### Matching a wanted shear modulus among crystals of space group C2

Candidate by candidate, MACE-MPA-0 calculations in MACE 0.3.16 test 12 crystals of space group C2 for a shear modulus within 3.00 GPa of 34.19 GPa.

Earlier calculations already give the volume per atom of each candidate, listed below.

| candidate | volume per atom (Å³) |
|---|---|
| SrAg4PbO4 | 18.98 |
| Na4TiSnO6 | 12.05 |
| Si3SeO8 | 15.09 |
| Al8Cu3Ru | 15.14 |
| LaYNb2O8 | 13.58 |
| FeNi2Pd2Pt | 13.71 |
| ZrTiSi2Ge2 | 16.13 |
| CdSi2GeO7 | 11.28 |
| Lu2Y2S5O | 22.51 |
| HfSiSn2O8 | 21.97 |
| K2FeCoSe4 | 26.86 |
| ZnAg2SiSe2S2 | 23.21 |

Among crystals of space group C2, a larger volume per atom mostly goes with a lower shear modulus, according to earlier results. The search uses this to pick its next candidate. We begin with ZnAg2SiSe2S2, which gives 16.15 GPa. Since the value lies below the target, we choose SrAg4PbO4 for its smaller volume per atom, 18.98 Å³. Its result is 11.13 GPa. Against expectation, SrAg4PbO4 takes the result further from the target. The volume per atom clearly does not settle everything, and the search goes on. Since the value lies below the target, we choose Si3SeO8 for its smaller volume per atom, 15.09 Å³. Its result is 32.38 GPa. With that, the search finds its crystal and ends.